Among 12 crystals that contain arsenic, which one reaches an effective electron mass of 0.504 mₑ, within 0.030 mₑ? Candidates are calculated one by one with PBE in CP2K. For each candidate, the band gap is available from earlier calculations:

```
candidate       structure  band gap (eV)
B6Sb3AsP2            P31m          0.315
Li3AlMo2As2O14        P-1          2.724
Al3SbAs2            I-4m2          1.113
MgGeAsP               P-4          0.948
Al4As3P               R3m          1.554
Al2SbAs              C222          1.197
NbAsO5                 Cc          1.787
Al4SbAs3             Pmm2          0.896
Ga7As3P4              R3m          0.693
Li3AsTe4            I-42m          0.525
NbPb2AsO6            Amm2          1.620
Al3In4As7              C2          0.319
```

Earlier results for crystals that contain arsenic show that those with a larger band gap mostly have a larger effective electron mass, which helps guide the choice.

Starting with Al4SbAs3, the result is 0.157 mₑ. Since the result is below the target, I picked Al2SbAs, with a larger band gap of 1.197 eV, and got 0.136 mₑ. That moved away from the target for Al2SbAs, so the rule based on band gap clearly has limits. With the last result too low, NbPb2AsO6 follows (band gap 1.620 eV, which is larger), and it gives 0.504 mₑ. It falls within the tolerance, so the crystal has been found.